**Dependence of the volume per atom of Cd2AsCl (P3m1) on the biaxial strain in the (0001) plane**

At what biaxial strain in the (0001) plane does the volume per atom of Cd2AsCl (P3m1) come to 31.2 Å³, within 0.1 Å³? To find out, calculations were run with PBE in CP2K. Calculations are available only at the settings -1, 0, +1 and +2 %.

The search begins at 0 %, where the result is 31.5 Å³.

It is established that stretching a crystal usually gives it more volume. Since the value so far is too high, the search moved to −1 %, where the calculation gave 31.2 Å³.

This meets the target of 31.2 Å³ within the tolerance, and the search concludes after two runs.